For LaYGa4Pt4 (P4mm), the pressure is sought at which a lattice parameter c of 10.63 Å is obtained, with a tolerance of 0.01 Å. All runs were carried out with PET-OMat-S in UPET. Runs are possible at 0, 4, 8, 12 and 16 GPa only, and no other settings were considered.

The first calculation, at 0 GPa, gives 10.81 Å. It is known that pressure usually shortens the lattice parameters. With the value so far too high, 4 GPa was therefore calculated next, giving 10.76 Å. The last two runs define a straight line that meets the target near 14.4 GPa. The closest setting that can be used is 16 GPa, which gives 10.63 Å. The target value, 10.63 Å, is thus reached within the tolerance, and the search was stopped.

A complete list of the runs, arranged in the sequence in which they were carried out, is given in the table below.

\begin{tabular}{lr}
\hline
pressure (GPa) & c (Å) \\
\hline
0 & 10.81 \\
4 & 10.76 \\
16 & 10.63 \\
\hline
\end{tabular}